Which of 14 crystals that contain sulfur has a minimum direct gap of 0.82 eV, within 0.06 eV? We calculate the minimum direct gap one candidate at a time with PBEsol in VASP. These calculations start from structures that we relax beforehand with PBE. The following table gives the known mean atomic mass for each candidate.

```
candidate          mean atomic mass (u)
CdS (wurtzite)                    72.23
MgS (P6_3mc)                      28.18
PtSnSe2S2 (Imm2)                  89.31
Cd3Te2S (I-4m2)                  104.08
LiNbS2 (P6_3/mmc)                 40.99
SnPb4Se3S2 (R-3m)                124.85
BaAg2S2 (P-3m1)                   83.44
Au2BiSbS4 (Cc)                   106.61
KScTeS (R3m)                      60.93
AlGaIn2S6 (R3)                    51.87
TiSn3S8 (R-3m)                    55.04
Ba2ScTaS6 (R-3)                   69.29
ZnS (wurtzite)                    48.72
BeCd2Se2S (Imm2)                  70.64
```

The search relies on earlier results for crystals that contain sulfur, in which a higher mean atomic mass mostly comes with a smaller minimum direct gap.

1. First we calculate SnPb4Se3S2 and obtain 0.16 eV.
2. Too low. We therefore turn to Cd3Te2S, whose mean atomic mass is lower at 104.08 u, and obtain 0.37 eV.
3. The linear estimate through the last two points is a mean atomic mass of 59.57 u. The nearest candidate still open is KScTeS, with 60.93 u. The result is 1.27 eV.
4. By linear estimate from the last two results, the target lies near a mean atomic mass of 82.50 u. The closest remaining candidate, BaAg2S2 at 83.44 u, gives 0.73 eV.
5. A linear estimate from the last two results suggests a mean atomic mass of roughly 79.69 u. The closest remaining candidate is CdS, with 72.23 u, whose calculation yielded 0.97 eV.

The search ends without a match. The results so far and the rule that guides the search place the wanted crystal at a mean atomic mass between 72.23 u and 83.44 u, but none of the untried candidates falls in that range. The closest result is that of BaAg2S2, at 0.73 eV.